Finding a wanted density among crystals that contain titanium

The task is to find, among 9 crystals that contain titanium, one with a density of 4.2 g/cm³, to within 0.1 g/cm³. Each candidate needs its own r2SCAN+D3(BJ) calculation in the unnamed code. For each candidate you already know the mean atomic mass, as listed here.

| candidate | mean atomic mass (u) |
|---|---|
| TiNbAsC (P4/mmm) | 56.93 |
| Ti3GeC2 (P6_3/mmc) | 40.04 |
| TiO2 (R3m) | 26.62 |
| Ca2TiSiO6 (Fm-3m) | 25.21 |
| Ti3VSi4 (Pmmm) | 38.36 |
| TiS3 (P2_1/m) | 36.01 |
| HfTiV2Si8 (Cm) | 46.08 |
| TiSeS (P2/m) | 52.97 |
| Hf2TiWSe3S5 (Pm) | 82.16 |

For crystals that contain titanium, previous calculations show that mean atomic mass and density mostly rise together. A higher mean atomic mass thus points to a higher density, and we choose accordingly. You start with TiO2, which gives 3.9 g/cm³. To raise the value, you take TiS3, with a higher mean atomic mass (36.01 u), and obtain 3.2 g/cm³. TiS3 goes against the rule of thumb and takes the value further from the target. Clearly the mean atomic mass alone does not decide, and you carry on. To raise the value, you take TiSeS, with a higher mean atomic mass (52.97 u), and obtain 4.3 g/cm³. That matches the target of 4.2 g/cm³, and the search ends after three runs.